# Finding the pressure for a set lattice parameter a in ScInN2 (I4_1/amd)

This entry finds the pressure at which the lattice parameter a of ScInN2 (I4_1/amd) reaches 4.48 Å, within 0.01 Å. Calculations with SevenNet-0+D3(BJ) in SevenNet supply each value. Only the settings 0, 5, 10 and 15 GPa are available for this search.

At 0 GPa, the first calculation gives 4.60 Å. The value so far is too high. Since pressure usually shortens the lattice parameters, the search moves to 5 GPa, which gives 4.56 Å. The last two runs, joined by a straight line, point to about 15.0 GPa. The search takes 15 GPa, the nearest available, and obtains 4.49 Å. With this result inside the tolerance, the search concludes after three runs.